At which share of Si replaced by Al does the density of states near the Fermi level of ScNbSi (Fmmm) come to 0.600 states/eV per atom, within 0.005 states/eV per atom? We answer this with r2SCAN runs in VASP. We can run the calculations only at 0, 8.33, 12.5 and 25 %.

First run at 12.5 %: 0.613 states/eV per atom.

Above target, direction unknown. Second run at 0 %: 0.538 states/eV per atom.

The runs at 0 % and 12.5 % enclose the target. At 8.33 %, between the two, we obtain 0.589 states/eV per atom.

No setting meets the target. The neighbouring settings 8.33 % and 12.5 % bracket 0.600 states/eV per atom, yet both miss the tolerance. 8.33 % comes closest at 0.589 states/eV per atom, and linear interpolation puts the target near 10.2 %.